At which biaxial strain in the (0001) plane does the band gap of SiGe3O8 (R-3) reach 1.60 eV, within 0.04 eV? We answer this with PBE+D3 calculations in Quantum ESPRESSO. Before these calculations, we relax all crystal structures with PBEsol. The available runs cover -1.2, 0, +1.2 and +2.4 % and no other settings.

The first run, at −1.2 %, gives 1.84 eV.
Because the first run already sits at an extreme setting and its value is too high, the search can only move in one direction. The next run takes +1.2 % and yields 1.49 eV.
A straight line through the last two runs reaches the target at about +0.4 %. The nearest available setting is 0 %, which gives 1.69 eV.
Both neighbouring settings, 0 % and +1.2 %, miss the tolerance, although their results lie on either side of the target of 1.60 eV. Of the two, 0 % is closer, with 1.69 eV. A linear estimate puts the target at about +0.5 %.

For reference, the following table lists the runs described above in chronological order.

```
strain (%),band gap (eV)
-1.2,1.84
1.2,1.49
0,1.69
```